I looked for the biaxial strain in the (001) plane that brings the mean nearest-neighbour distance of ScAlN2 (I4_1/amd) to 2.031 Å, within 0.002 Å, using SevenNet-0 in SevenNet. Only -0.8, 0, +0.8 and +1.6 % are available as settings for the runs, so intermediate values can't be checked directly.

The first run, at +1.6 %, gives 2.016 Å. Since the first run used an extreme setting and its value was too low, the search can only move one way from there. The next run, with 0 %, gave 2.034 Å. The target lies between the results at 0 % and +1.6 %, so the next run is at +0.8 %, in between. It gives 2.026 Å. So the search ends without a match. The results for 0 % and +0.8 % bracket 2.031 Å, but both are outside the tolerance. The nearest is 0 % at 2.034 Å, and a linear interpolation suggests the target would be reached at about +0.30 %.